The question is at which strain along [001] under uniaxial stress the minimum direct gap of Si2N2O (Cmc2_1) reaches 4.98 eV, within 0.01 eV. I answered it with PBE+D3(BJ) calculations in GPAW. The structures themselves come from an earlier relaxation with PBE, not with the method used here. Only -1, -0.5, 0, +0.5 and +1 % are available as settings for the runs, so intermediate values can't be checked directly.

The first run, at 0 %, gives 5.05 eV. Too high. With only one point it isn't clear which way to move, so I tried +1 % next and got 4.98 eV. The search ends at +1 %, with 4.98 eV against 4.98 eV, after two runs in total.